Search among crystals of four elements for a wanted volume per atom

The task was to find which of 12 crystals of four elements had a volume per atom of 24.70 Å³, within 0.70 Å³. The volume per atom was calculated with PET-OMAD-S in UPET for one candidate at a time.

The table below gives the mean atomic mass of every candidate, which was known beforehand.

```
candidate    structure  mean atomic mass (u)
Si3Ge4Sn8Pb       P3m1                 95.73
Al2InSb2As        P3m1                 81.20
AlGa4SbAs4          Cm                 72.73
TaSi3SnC3         P3m1                 52.49
Al3Ga2BN6         P3m1                 26.27
Zn2Cd4TeS5        P3m1                 72.36
BaHfO2F2           R3m                 64.30
TaNb2V3C6          P-6                 49.30
YSc2AlN4          Cccm                 32.73
MgGeSbP            R3m                 62.42
AlGaHgTe4          I-4                115.38
ZrTi3Si2Ge2         Pm                 54.53
```

Earlier results for crystals of four elements showed that those with a higher mean atomic mass mostly had a larger volume per atom, and this guided the choice of candidates.

Al2InSb2As was taken first, and its volume per atom came out at 28.68 Å³. Since the value was too high, the next candidate had a lower mean atomic mass. This was Zn2Cd4TeS5, with a mean atomic mass of 72.36 u, and it gave 24.29 Å³. This was the crystal in question, found after two runs.